**Which biaxial strain in the (0001) plane gives the volume per atom we want for Si4GeSn3 (R3m)**

We want the biaxial strain in the (0001) plane at which Si4GeSn3 (R3m) has a volume per atom of 25.54 Å³, to within 0.06 Å³. To find it we run PBEsol in VASP 6.6.1 at several settings. Calculations can be done at -1.6, -0.8, 0, +0.8 and +1.6 %, and at no other setting.

Starting point: 0 %, which gives 25.27 Å³.

Our last value was too low, and since stretching a crystal usually gives it more volume, we know where to look next. The run at +1.6 % gives 25.86 Å³.

The linear estimate from the two latest results is about +0.73 %. At +0.8 %, the nearest available setting, the result is 25.56 Å³.

That is close enough to 25.54 Å³ to count, so the search ends after three runs.